For Pd (fcc), the question is which biaxial strain in the (001) plane gives a mean nearest-neighbour distance of 2.70 Å, within 0.01 Å. Calculations with PBE, run in VASP, are used to answer it. Keep in mind that runs exist only for -3, -2, -1 and 0 %, so the answer must be one of these settings.

The first run, at 0 %, gives 2.79 Å.

Because stretching a crystal usually moves its atoms apart, a result that is too high tells us which side to search on. The next run uses -1 % and gives 2.76 Å.

A linear estimate from the last two results puts the target near -3.0 %. We run the closest available setting, -3 %, and obtain 2.70 Å.

This meets the target within the tolerance, and the search stops after three runs.